The question is which of 11 crystals of space group R3m has a band gap of 5.2 eV, within 0.2 eV. The band gap is calculated with HSE06@PBE in GPAW 26.7.0, one candidate at a time. The geometries come from a prior relaxation with PBE.

For every candidate, the mean atomic mass is known in advance:

<table>
<tr><th>candidate</th><th>mean atomic mass (u)</th></tr>
<tr><td>CsRbICl</td><td>95</td></tr>
<tr><td>BaPbSeS</td><td>114</td></tr>
<tr><td>LiCNO</td><td>12</td></tr>
<tr><td>RbClO3</td><td>34</td></tr>
<tr><td>KClO3</td><td>25</td></tr>
<tr><td>LiYNCl</td><td>36</td></tr>
<tr><td>Mg2AsI</td><td>63</td></tr>
<tr><td>BaZrO2F2</td><td>50</td></tr>
<tr><td>CsNbO3</td><td>55</td></tr>
<tr><td>Mg3SiO5</td><td>20</td></tr>
<tr><td>CsClO3</td><td>43</td></tr>
</table>

Among crystals of space group R3m, a higher mean atomic mass has mostly gone with a smaller band gap in earlier results. That guided the choice here.

1. I started with CsRbICl. Its band gap comes out as 4.7 eV.
2. Too low. I moved to a lower mean atomic mass with Mg2AsI (63 u), which gives 1.4 eV.
3. Against the rule of thumb, Mg2AsI moved the value away from the target. The mean atomic mass evidently does not decide alone. I continued from there. Since the value is too low, the next choice is LiCNO, whose mean atomic mass is lower at 12 u. The result is 6.2 eV.
4. A straight line through the last two results puts the target at a mean atomic mass of about 23 u. Of those left, KClO3 comes nearest (25 u), and it gives 6.9 eV.
5. Contrary to expectation from mean atomic mass, the result for KClO3 lies further from the target. The search continues with another candidate. Since the value is too high, the next choice is CsNbO3, whose mean atomic mass is higher at 55 u. The result is 5.1 eV.

That meets the target of 5.2 eV, and the search stops after five runs.